We search 10 crystals that contain titanium for a formation energy of −1.5892 eV/atom, within 0.0500 eV/atom. Candidates are calculated one by one with PET-OMAD-S in UPET.

Each candidate's volume per atom, taken from earlier calculations:

| candidate | structure | volume per atom (Å³) |
|---|---|---|
| TiVN2 | R-3m | 8.84 |
| Ti2N | rutile | 12.02 |
| Hf2Ti3N5 | Immm | 10.21 |
| Hf2Ti2C3N | R3m | 10.92 |
| Ti2AlMo | Heusler | 15.41 |
| TiB | Pnma | 10.40 |
| HfTiSi2 | Pmn2_1 | 15.62 |
| Ti2TaB6 | R-3m | 8.58 |
| Ti4AlC3 | P6_3/mmc | 11.81 |
| TiW2 | Fmmm | 15.68 |

Earlier results for crystals that contain titanium link the two properties: a larger volume per atom usually means a higher formation energy. We use this to choose.

The first candidate is Ti4AlC3. Its formation energy comes out as −0.8630 eV/atom. We need to come down, so we choose TiVN2, whose volume per atom is smaller, at 8.84 Å³. This gives −1.5698 eV/atom. That matches the target of −1.5892 eV/atom. The search ends here.